### A crystal with a set band gap among crystals of space group C2/m that contain iodine

Target: a band gap of 2.252 eV, within 0.090 eV. Candidates: 13 crystals of space group C2/m that contain iodine. Method: PBE+D3(BJ) in GPAW, one candidate per run. Earlier calculations give the formation energy of each candidate:

```
candidate    formation energy (eV/atom)
ScAuI4                           -1.040
CaMg2I6                          -1.575
LiBiI4                           -1.026
GaCuI4                           -0.554
YCI                              -1.105
AlCuI4                           -0.678
Ni3CuI8                          -0.403
Ni2CuI6                          -0.396
CaCdI4                           -1.412
NbBiI8                           -0.725
Sc2Bi2As3I3                      -0.786
Sb4As3I3                          0.019
MgCdI4                           -1.131
```

In earlier results for crystals of space group C2/m that contain iodine, those with a higher formation energy mostly have a smaller band gap. The choice of candidate follows this trend.

1. For CaMg2I6, the first candidate, the band gap comes out as 3.483 eV.
2. The value exceeds the target, which points to a higher formation energy. MgCdI4, with -1.131 eV/atom, gives 2.247 eV.

That matches the target of 2.252 eV, so this is the crystal sought. The search ends after two runs.